At which biaxial strain in the plane normal to [001] does FePt (P4/mmm) reach a pressure of -3.0 GPa, within 0.5 GPa? I worked this out with PBE calculations in the unnamed code. Keep in mind that the calculations can only be done at -2.46, -1.93, +0.26, +1.63 and +3.12 %.

The first run, at -1.93 %, gave 4.3 GPa. With the current value too high, and given that stretching a crystal lowers the pressure in it, the sensible next step was +0.26 %. It produced -0.5 GPa. From a linear estimate through the last two runs, the target should be at about +1.40 %. At +1.63 %, the nearest available setting, the result was -2.7 GPa. That was close enough, so the search ended after three runs.

For reference, here are all of these runs in a table, in the order they were done.

```
strain (%)  pressure (GPa)
-1.93                  4.3
0.26                  -0.5
1.63                  -2.7
```